Let's find the share of P replaced by As at which the density of Ga2InP3 (Cm) hits 4.428 g/cm³, within 0.050 g/cm³. We use SevenNet 0.13.0 with SevenNet-l3i5 for each run. The settings we can run are 0, 16.7, 50, 83.3 and 100 %, and those are the only ones available to us.

First we try 0 %. The result is 4.249 g/cm³.

Starting at the edge of the available settings gave a value below what we want. Nothing lies past that edge, so the search can only continue inward, with 16.7 %. That run gives 4.426 g/cm³. That is within the tolerance, and the search stops after two runs.